# Selecting from single layers by electron affinity

PBE calculations in GPAW, one candidate at a time, are used to find which of 10 single layers reaches an electron affinity of 5.08 eV within 0.07 eV. Structures were relaxed beforehand with PBEsol. Previously calculated band gaps of the candidates are given below.

```
candidate   band gap (eV)
ZrSn2Se6             0.35
SbAsTe2S             0.49
SnPbO2               2.52
YSbS3                1.87
SiGe5P6              1.92
Zr4Se3S5             0.56
BiSb3Se2S4           0.75
In2Se3               1.28
SnSeO4               3.47
ZrPtSn2S8            1.08
```

Earlier results for single layers show that a larger band gap mostly goes with a smaller electron affinity, which guides the choice.

We start with Zr4Se3S5, whose electron affinity comes out as 5.27 eV.

The result exceeds the target. Next is BiSb3Se2S4, with a larger band gap of 0.75 eV, which yields 5.10 eV.

This crystal meets the target of 5.08 eV, ending the search after two runs.